## ReMo3S8 (single layer): film height controlled by share of Mo replaced by V

Target: a film height of 3.046 Å ± 0.006 Å for ReMo3S8 (single layer). Setting varied: share of Mo replaced by V. Method: PBE, run in VASP 6.6.1. Runs are possible only at the following settings: 0, 33.3, 66.7 and 100 %.

Starting at 100 %, the result is 3.034 Å.

With the first run at the edge of the range already too low, the remaining candidates all lie on one side. The next is 66.7 %, with 3.049 Å. The result is close enough to 3.046 Å, and the search is complete after two runs.